Finding a crystal with a specified density among crystals that contain selenium

Which of 12 crystals that contain selenium reaches a density of 5.7 g/cm³, within 0.1 g/cm³? We answer by computing candidates in turn with PET-MAD-S 1.6+D3(BJ) in UPET 0.3.1.

We list the candidates together with their known mean atomic masses.

```
candidate          mean atomic mass (u)
Sb2TeSeS (R3m)                    96.43
Hg7Se2S5 (I-4m2)                 123.03
Ga2In2SeS3 (P3m1)                 68.03
BeSe (wurtzite)                   43.99
GaCuSe2 (I-42d)                   72.80
WMoSe4 (P-6m2)                    99.28
GaIn3Se3S (P3m1)                  85.39
Sb8Se5S7 (Pm)                     79.67
Zn3SeS2 (R3)                      56.54
Ga2SeS (C2/m)                     62.62
In2SeS (P-3m1)                    85.17
Zn4CdSe4S (Imm2)                  72.19
```

In earlier results for crystals that contain selenium, a higher mean atomic mass usually accompanies a higher density. Candidates are chosen with this in mind.

We start with WMoSe4, which gives 7.9 g/cm³. The value lies above the target, so we move to a lower mean atomic mass. Ga2SeS has 62.62 u and gives 4.5 g/cm³. The last two results define a straight line. It meets the target at a mean atomic mass of roughly 75.56 u. We take GaCuSe2 (72.80 u), the nearest candidate left, and obtain 5.6 g/cm³. It matches 5.7 g/cm³ within the tolerance. The search ends after three runs.